### Which pressure gives the wanted volume per atom for Ti2SnPbO6 (P4/mmm)

Target: a volume per atom of 11.90 Å³ for Ti2SnPbO6 (P4/mmm), within 0.04 Å³. I vary the pressure and calculate with SevenNet-0, using SevenNet. I have no settings other than 0, 3, 6 and 9 GPa to work with.

I start at 0 GPa. It gives 12.41 Å³. The value so far is too high. Since pressure lowers the volume per atom, I moved to 6 GPa, which gave 12.01 Å³. A linear estimate gives about 7.6 GPa. I take 9 GPa, the nearest setting, and get 11.83 Å³. Neither 6 GPa nor 9 GPa is within the tolerance, although the target falls between their results. Closest: 9 GPa, giving 11.83 Å³. Linear interpolation puts 11.90 Å³ at about 7.8 GPa.